How to screen crystals of space group Imm2 for a target band gap

Here we look for a crystal with a band gap of 4.8 eV, within 0.2 eV, among 10 crystals of space group Imm2. One candidate at a time is calculated with GLLB-SC using GPAW. One detail to keep in mind is that the crystal structures were relaxed with r2SCAN before these calculations were made. As a starting point, the known mean atomic mass of every candidate is listed in the table below.

| candidate | mean atomic mass (u) |
|---|---|
| Si2Ge3Sn | 65 |
| SrSn6N8 | 61 |
| SrGe6N8 | 42 |
| SrSi6N8 | 25 |
| Si2Ge | 43 |
| CsRbPdIBr5 | 95 |
| HfSi2SnO8 | 40 |
| Zn4CdSe4S | 72 |
| AlGa2As3 | 65 |
| CaGe6N8 | 39 |

Among crystals of space group Imm2, those with a higher mean atomic mass have mostly shown a smaller band gap in earlier results. That rule guides the choice here.

As a first try, Si2Ge3Sn gives 0.5 eV. That falls short, so the next candidate is SrSi6N8, with a lower mean atomic mass of 25 u. Its result is 5.6 eV. From the last two results, a linear estimate points to a mean atomic mass of roughly 31 u. We try CaGe6N8, whose mean atomic mass of 39 u is nearest, and obtain 4.9 eV. This crystal matches the target, which ends the search after three runs.